## Selection from bismuth-doped crystals by substitution energy

Among 11 bismuth-doped crystals, one with a substitution energy of 3.000 eV, within 0.200 eV, was sought. Each candidate was calculated in turn with rev-vdW-DF2 in VASP 6.6.1. Each candidate's change in volume per atom, known from previous calculations, is shown in the table below.

| candidate | crystal structure | defect | change in volume (%) |
|---|---|---|---|
| WMo3S8 | Imm2 | Bi-doped, cell of 24 atoms | 5.320 |
| NbW3SeS7 | P3m1 | Bi-doped, cell of 48 atoms | 0.832 |
| SnSeS | P3m1 | Bi-doped, cell of 24 atoms | 0.864 |
| W2Mo2Te3S5 | P3m1 | Bi-doped, cell of 36 atoms | 0.069 |
| TaWTe2Se2 | P3m1 | Bi-doped, +2% biaxial strain in the (0001) plane, cell of 24 atoms | 1.873 |
| WMoTe2Se2 | P3m1 | Bi-doped, +2.25% biaxial strain in the (0001) plane, cell of 24 atoms | 1.399 |
| Ga2TeSe | R3m | Bi-doped, −1.2% biaxial strain in the (0001) plane, cell of 28 atoms | −0.699 |
| WMoTe3Se | P-3m1 | Bi-doped, cell of 36 atoms | −0.025 |
| TiS2 | CdI2 type | Bi-doped, +1% biaxial strain in the (0001) plane, cell of 27 atoms | 1.521 |
| Hf2Se3S | P3m1 | Bi-doped, cell of 24 atoms | 2.336 |
| TiMoS4 | P-6m2 | Bi-doped, cell of 24 atoms | 5.847 |

Among bismuth-doped crystals, earlier results had shown that the substitution energy was mostly higher where the change in volume per atom was larger. The candidates were picked with this in mind.

For Bi-doped TiMoS4, the first candidate, the substitution energy came out as 5.228 eV. Too high, so the search moved to a smaller change in volume per atom, choosing Bi-doped Hf2Se3S at 2.336 %. It gave 4.186 eV. This was too high, so a crystal with a smaller change in volume per atom came next: Bi-doped SnSeS, whose change in volume per atom was 0.864 %. It gave 0.993 eV. A straight line through the last two results put the target at a change in volume per atom of about 1.789 %. Of the candidates left, Bi-doped TaWTe2Se2 came nearest, at 1.873 %, and gave 2.229 eV. Search stopped after four runs. The results and the guiding rule placed the change in volume per atom of the wanted crystal between 1.873 % and 2.336 %. No candidate left untried had a change in volume per atom in that interval. Closest result: Bi-doped TaWTe2Se2, with 2.229 eV.